This study searches 10 crystals that contain indium for an effective electron mass of 0.19 mₑ within 0.01 mₑ. Each candidate is evaluated in turn with mBJ as implemented in VASP 6.6.1. The geometries used here were obtained from earlier relaxations with PBE. For each candidate, the band gap is already available from earlier calculations and is reported below.

| candidate | band gap (eV) |
|---|---|
| In2SiGeO7 (Cm) | 4.39 |
| ScAl2InN4 (Pm) | 3.10 |
| YScIn2N4 (P-1) | 1.87 |
| YSc4Al4InN10 (P-1) | 1.91 |
| AlIn3Sb2P2 (Cm) | 0.74 |
| In4As3P (I-42m) | 0.59 |
| AlGa2InO6 (R3) | 4.28 |
| In2CdTe2Se2 (C2) | 1.50 |
| AlInSbP (Cm) | 1.07 |
| GaInBN3 (P3m1) | 1.56 |

For crystals that contain indium, earlier data suggest that the effective electron mass is mostly larger where the band gap is larger, which is used to direct the search.

The initial calculation, for GaInBN3, returns an effective electron mass of 0.25 mₑ. The result is above the target, so AlInSbP, with a smaller band gap of 1.07 eV, is calculated next and gives 0.13 mₑ. A linear estimate from the last two results suggests that the target corresponds to a band gap near 1.31 eV. The nearest remaining candidate is In2CdTe2Se2, with 1.50 eV, which yields 0.19 mₑ. As this matches the target within the tolerance, the crystal sought has been found and the search terminates.